Setting the minimum direct gap of SrCa2F6 (P-3m1) by variation of biaxial strain in the (0001) plane

The biaxial strain in the (0001) plane giving a minimum direct gap of 7.10 eV ± 0.01 eV for SrCa2F6 (P-3m1) is sought. Runs are made with PBE in CP2K. The available settings are limited to -3.6, -2.4, -1.2 and 0 %.

At 0 %, 7.03 eV is obtained. -1.2 % was chosen next, because the first run, made at one end of the range, had given a value that was too low and left settings on only one side. It gave 7.10 eV. The result lies within the tolerance of the target, so the search was ended after two runs.